### Target volume per atom of Ti3CN2 (P-3m1): search over biaxial strain in the (11-20) plane

The volume per atom of Ti3CN2 (P-3m1) is to reach 9.531 Å³, within 0.008 Å³, by choice of the biaxial strain in the (11-20) plane. Runs use GFN1-xTB in tblite. Calculations can be run at 0, +0.5, +1 and +1.5 % only.

First run at 0 %: 9.420 Å³. So far the result is too low, and because stretching a crystal usually gives it more volume, the search moves to +0.5 %: 9.474 Å³. The last two runs, joined by a straight line, put the target at about +1.03 %. The run at +1 %, nearest available, gives 9.531 Å³. This meets the target within the tolerance. The search ends after three runs.

The following table collects the runs in the sequence in which they were performed.

```
strain (%)  volume per atom (Å³)
0                          9.420
0.5                        9.474
1                          9.531
```